Using MACE-MPA-0 in MACE 0.3.16, the density of Ca3In (Fm-3m) is calculated at several values of the biaxial strain in the (001) plane until it comes to 3.007 g/cm³, within 0.004 g/cm³. The available settings are -2, -1, 0, +1 and +2 %. Runs at other values are not possible.

We start at 0 % and obtain 3.058 g/cm³.

The value so far is too high. Since stretching a crystal usually lowers its density, the next setting should lie on the side that corrects this, so the next run uses +1 %. It gives 3.035 g/cm³.

Drawing a straight line through the last two points puts the target near +2.2 %. We run at +2 %, the closest setting, and get 3.009 g/cm³.

The result falls within the tolerance. No further runs are needed.